The question here is which strain along [001] under uniaxial stress brings the band gap of LuYSi2O7 (C2) to 5.111 eV, with a tolerance of 0.006 eV. The runs were done with TPSS in VASP. The set of possible settings is limited to -1.6, -0.8, 0, +0.8 and +1.6 %.

We start at 0 % and obtain 5.062 eV. The value is below the target. Since one run gives no direction, we try +1.6 % next, which gives 5.112 eV. This is within the tolerance, so the search ends here. An interpolation between the runs puts the exact value of 5.111 eV at about +1.568 %.